Locating a prescribed density within a set of crystals of space group P6_422

The question is which of 9 crystals of space group P6_422 has a density of 5.90 g/cm³, to within 0.20 g/cm³. Candidates are calculated one after the other with PBE in the unnamed plane-wave code. The mean atomic mass of each candidate needs no new calculation. It is given in the table below.

```
candidate,mean atomic mass (u)
Ge,73
BeS,21
B,11
P,31
B2Te,50
Al,27
Sn,119
VSi2,36
BeH2,4
```

Among crystals of space group P6_422, the mean atomic mass and the density mostly rise together, according to earlier results. The search uses this relation. BeS is calculated first. The result is 2.54 g/cm³. The target lies above this value. The next crystal should have a higher mean atomic mass, and Ge, at 73 u, is chosen. Its result is 5.56 g/cm³. Since the result is too low, a candidate with a higher mean atomic mass is chosen. Sn has a mean atomic mass of 119 u and gives 5.98 g/cm³. It meets the target of 5.90 g/cm³ within the tolerance. The search ends after three runs.